### Screening sheets that contain selenium for a target minimum direct gap

Among 13 sheets that contain selenium, one with a minimum direct gap of 1.52 eV (tolerance 0.03 eV) is sought. Candidates are calculated one after the other with r2SCAN+rVV10 in VASP 6.6.1. For each candidate, the mean nearest-neighbour distance is already known from previous calculations. The values are:

```
candidate                   form  mean nearest-neighbour distance (Å)
In2SeS                  2 layers                               2.5644
Sc2Ge2Se5           single layer                               2.7087
Zr2HfSnSe8              2 layers                               2.6712
WMoTe3Se                2 layers                               2.6285
Sn2SeS3                 3 layers                               2.5920
WMoSe4                  2 layers                               2.5299
MoSeS               single layer                               2.4483
Sn2SeS              single layer                               2.6115
Sb4Se3S3            single layer                               2.7365
PtSe2       parallel, Se over Pt                               2.5100
AgBiP2Se6           single layer                               2.3267
WSeS                    2 layers                               2.4532
Sb4Te3Se3           single layer                               2.8656
```

The choice of candidates is guided by earlier results for sheets that contain selenium, in which a larger mean nearest-neighbour distance mostly came with a smaller minimum direct gap. The first candidate is Sn2SeS3, and its minimum direct gap comes out as 1.27 eV. That is below the target, so we choose WMoSe4, whose mean nearest-neighbour distance of 2.5299 Å is smaller. It gives 1.51 eV. This crystal therefore meets the requirement, which completes the search.